## Which pressure gives Zr3HfO8 (R-3m) the wanted mean nearest-neighbour distance

I looked for the pressure at which the mean nearest-neighbour distance of Zr3HfO8 (R-3m) comes to 2.155 Å, within 0.003 Å, using PET-OMat-S in UPET. We can only run the calculations at 0, 5, 10 and 20 GPa.

The first run, at 5 GPa, gives 2.190 Å. The value so far is too high. Since pressure usually brings the atoms closer together, the next run was 20 GPa, which gave 2.154 Å. That is within the tolerance of the target, so the search ends here. Exactly 2.155 Å would correspond to about 19.58 GPa, by interpolation between the runs.